# Screening crystals of space group Imm2 for a target maximum zone-centre phonon frequency without LO shift

Problem: which of 14 crystals of space group Imm2 has a maximum zone-centre phonon frequency without LO shift of 827.1 cm⁻¹, to within 20.0 cm⁻¹? We calculate the maximum zone-centre phonon frequency without LO shift with MACE-MPA-0 in MACE 0.3.16, one candidate at a time.

The mean nearest-neighbour distance of every candidate is already known from previous calculations. The values are collected here:

```
candidate,mean nearest-neighbour distance (Å)
Ga3SbAsP,2.48
TiNbP2,2.49
Na2La2Sb2O,2.71
CdHg2S3,2.58
K2La2Sb2O,2.80
VW3Si4Ge4,2.60
TiCrSi2,2.47
Na2Sb2SeO3,2.28
CoNiIrSi6,2.34
Rb2La2Sb2O,2.83
SiGe2SnO8,1.87
Si4Ge3Sn3,2.49
SrHfAl2O6,1.97
BaSrAs,3.29
```

Previous results for crystals of space group Imm2 indicate that the maximum zone-centre phonon frequency without LO shift is mostly lower when the mean nearest-neighbour distance is larger. That helps us choose among the candidates.

1. The first calculation, for Na2Sb2SeO3, gives 483.9 cm⁻¹.
2. As the value falls short of the target, the next candidate is chosen with a smaller mean nearest-neighbour distance. This is SiGe2SnO8 (1.87 Å), which yields 832.8 cm⁻¹.

This is the crystal that meets the target of 827.1 cm⁻¹, so the search is complete.